At which biaxial strain in its plane does the band gap of WPCl (single layer) reach 0.842 eV, within 0.010 eV? We answer this with rSCAN calculations in GPAW. Our calculations admit no settings other than 0, +1, +2 and +4 %.

A first calculation at 0 % returns 0.897 eV.
With the first run at the outermost setting and its value too high, all remaining settings lie on a single side. The calculation therefore continues with +1 %, which yields 0.844 eV.
Here the result reaches the target of 0.842 eV within the tolerance, and the search ends.